I am looking for the strain along [010] under uniaxial stress at which the minimum direct gap of ZnSnO3 (C2/m) comes to 0.68 eV (within 0.01 eV), using PBE in CP2K. The crystal structures used here had already been relaxed with PBEsol before I ran these calculations. My runs are restricted to 0, +1.2, +2.4 and +3.6 %.

At 0 % I get 0.81 eV. Since the first value, taken at one end of the available settings, was too high, the remaining candidates all lie on a single side. Next comes +1.2 %, and it gives 0.77 eV. Fitting a line to the last two runs puts the target at about +3.9 %, so I went to +3.6 % as the nearest setting. It gives 0.68 eV. Since this is within the tolerance, no further runs were needed.